Tuning the Poisson's ratio of ZnS (wurtzite) by pressure

The question was at which pressure the Poisson's ratio of ZnS (wurtzite) reached 0.313, within 0.005. I answered it with calculations using PBEsol in Quantum ESPRESSO. Only the settings 0, 4, 8 and 16 GPa were available for runs, so I could not check anything in between.

My first run was at 4 GPa. It gave 0.346. Too high, and one point was not enough to know the direction. A second run at 8 GPa gave 0.371.

A linear estimate from the previous two points gave about -1.3 GPa. I ran the nearest available setting, 0 GPa, which gave 0.313. The result was within the tolerance, which ended the search after three runs.

The table below lists every run from above, in the order it was made.

```
pressure (GPa)  Poisson's ratio
4                         0.346
8                         0.371
0                         0.313
```